Calculations with Stillinger-Weber in LAMMPS are used to identify which of 11 crystals of four elements has a Debye temperature of 226.17 K, to within 4.00 K. They are done one candidate at a time.

Values of the mean nearest-neighbour distance from earlier calculations are available for all candidates and are listed below.

<table>
<tr><th>candidate</th><th>structure</th><th>mean nearest-neighbour distance (Å)</th></tr>
<tr><td>Zn4Hg4Se3S5</td><td>Cm</td><td>2.4214</td></tr>
<tr><td>Zn2Cd2Te3Se</td><td>P3m1</td><td>2.6286</td></tr>
<tr><td>Cd3HgTe2Se2</td><td>P3m1</td><td>2.6705</td></tr>
<tr><td>Cd4HgSe4S</td><td>R3m</td><td>2.5910</td></tr>
<tr><td>ZnCd3Se3S</td><td>R3m</td><td>2.4880</td></tr>
<tr><td>Cd6TeSe3S2</td><td>P2</td><td>2.6756</td></tr>
<tr><td>Cd12TeSe2S9</td><td>P31m</td><td>2.5413</td></tr>
<tr><td>Cd2Hg3Te2Se3</td><td>R3m</td><td>2.6698</td></tr>
<tr><td>Cd4Te2SeS</td><td>Amm2</td><td>2.6360</td></tr>
<tr><td>Zn4TeSe2S</td><td>P-42m</td><td>2.4395</td></tr>
<tr><td>Zn5TeSeS3</td><td>Imm2</td><td>2.4137</td></tr>
</table>

Earlier results for crystals of four elements show that those with a larger mean nearest-neighbour distance mostly have a lower Debye temperature. This guides the choice of the next candidate. We begin with Cd4HgSe4S, which gives 243.95 K. Since the value lies above the target, Cd4Te2SeS follows, with its larger mean nearest-neighbour distance of 2.6360 Å. It yields 226.06 K. With this value the target of 226.17 K is met within the tolerance, and this crystal is taken as the one sought.